# Determination of the biaxial strain in the (001) plane at which Hf2CN (P4/mmm) attains a specified density

At which biaxial strain in the (001) plane does the density of Hf2CN (P4/mmm) come to 13.52 g/cm³, to within 0.03 g/cm³? This is answered here by PBEsol calculations using VASP 6.6.1. The available settings are restricted to -2.4, -1.6, -0.8 and 0 %.

The search is begun at -1.6 %, where 13.88 g/cm³ is found. A value that is too high has been obtained up to this point. Given that stretching a crystal usually lowers its density, the next run is made at -0.8 %. The result is 13.70 g/cm³. From a straight line through the two latest points, the target is expected at about 0.00 %. A run at 0 %, the nearest possible setting, gives 13.52 g/cm³. Agreement with the target within the tolerance is reached, and the search is closed, three runs having been made.